## Reaching a set density in Al4Ni4CuIr (Cm) by varying the biaxial strain in the (100) plane

The question is which biaxial strain in the (100) plane gives Al4Ni4CuIr (Cm) a density of 8.19 g/cm³, to within 0.02 g/cm³. I answered it with PET-OMat-S calculations in UPET 0.3.1. Runs are only available at -3, -1.5, 0, +1.5 and +3 %.

The first run, at +3 %, gives 7.87 g/cm³.
Since stretching a crystal usually lowers its density and the value so far is too low, 0 % is the next setting to try. It gives 8.07 g/cm³.
Drawing a straight line through the last two results gives about -1.8 %. At -1.5 %, the closest setting, the result is 8.20 g/cm³.
Close enough to 8.19 g/cm³, so that ends the search after three runs.